The question addressed is at which biaxial strain in its plane the density of states near the Fermi level of TaWTe4 (single layer) comes to 0.30 states/eV per atom, within 0.01 states/eV per atom. It is answered with PBE calculations in GPAW. Calculations can be carried out at -1.5, -0.75, 0, +0.75 and +1.5 % and at no other settings.

The search is started at −1.5 %, where 0.25 states/eV per atom is obtained. 0 % was chosen next and gave 0.30 states/eV per atom. It was selected because the first run, made at an extreme setting, gave a value that was too low, which leaves only the settings on one side. The target of 0.30 states/eV per atom is thereby met within the tolerance. No further runs are needed.